Task: find the biaxial strain in the (0001) plane at which CuSe (P6_3/mmc) has a mean nearest-neighbour distance of 2.2790 Å, within 0.0040 Å. The runs use LDA in GPAW. The choice of setting is limited to -2.4, -1.2, 0, +1.2 and +2.4 %.

The calculation at 0 % comes first. It gives 2.3216 Å. So far the value is too high. Since stretching a crystal usually moves its atoms apart, we move to −2.4 %. The result is 2.2807 Å. This meets the target 2.2790 Å. No further runs are needed.